The question is at which biaxial strain in the (0001) plane the volume per atom of MgGeN2 (R-3m) reaches 8.973 Å³, within 0.040 Å³. We answer it with PET-MAD-S 1.6+D3(BJ) calculations in UPET. Keep in mind that the calculations are available at -1.5, 0, +1.5 and +3 % and at no other settings.

A first calculation at 0 % returns 9.231 Å³.

The current value is too high, and stretching a crystal usually gives it more volume. This points to -1.5 % as the next setting. The run gives 8.982 Å³.

That result is close enough to the target, and the search ends.